The aim here is to find the pressure that gives H4CN2O (P-42_1m) a density of 1.73 g/cm³ within 0.02 g/cm³. All calculations were done with CHGNet 0.3.0+D3(BJ) in the chgnet package. Only 0, 2, 4 and 6 GPa can be used as settings.

Starting at 0 GPa, I obtain 1.41 g/cm³. I found the value to be too low. As pressure raises the density, the next setting to try was 2 GPa, and it gave 1.54 g/cm³. Drawing a straight line through the two most recent results puts the target at roughly 4.9 GPa. The nearest setting I can use is 4 GPa. It gives 1.65 g/cm³. A straight line through the last two runs reaches the target at about 5.5 GPa. The nearest available setting is 6 GPa, which gives 1.72 g/cm³. That is close enough to the target of 1.73 g/cm³, and no further runs were needed.